The biaxial strain in the (0001) plane giving a density of 5.17 g/cm³ ± 0.02 g/cm³ for In4TeSeS2 (P3m1) is sought. Runs are made with PBE+D3(BJ) in the unnamed plane-wave code. The available settings are limited to -3, -1.5, 0, +1.5 and +3 %.

At 0 %, 5.20 g/cm³ is obtained. Because stretching a crystal usually lowers its density, and the value obtained so far is too high, the search was moved to +1.5 %. This run gave 5.11 g/cm³. No setting meets the tolerance. The target of 5.17 g/cm³ lies between the results for 0 % and +1.5 %, which are neighbouring settings, but neither result is close enough. The closest is 0 %, with 5.20 g/cm³. A straight line between the two results reaches the target at about +0.5 %.